# Pressure needed for CO2 (rutile) to reach a target volume per atom

The task was to find the pressure at which the volume per atom of CO2 (rutile) reached 11.63 Å³, within 0.10 Å³. This was determined with SevenNet-l3i5+D3(BJ) calculations in SevenNet. The available runs covered 0, 1, 2 and 4 GPa, and nothing in between or beyond.

A first calculation at 0 GPa returned 14.34 Å³.

Because pressure lowers the volume per atom, and because the value so far was too high, the search continued with 1 GPa. This run gave 13.11 Å³.

A straight-line estimate through the last two results gave roughly 2.2 GPa. Rounded to the nearest available setting, 2 GPa, this yielded 12.46 Å³.

The last two runs, joined by a straight line, indicated about 3.3 GPa. At 4 GPa, the closest available, the result was 11.60 Å³.

This was within the tolerance, and the search ended after four runs.

The runs described above are listed below in the order in which they were carried out.

\begin{tabular}{lr}
\hline
pressure (GPa) & volume per atom (Å³) \\
\hline
0 & 14.34 \\
1 & 13.11 \\
2 & 12.46 \\
4 & 11.60 \\
\hline
\end{tabular}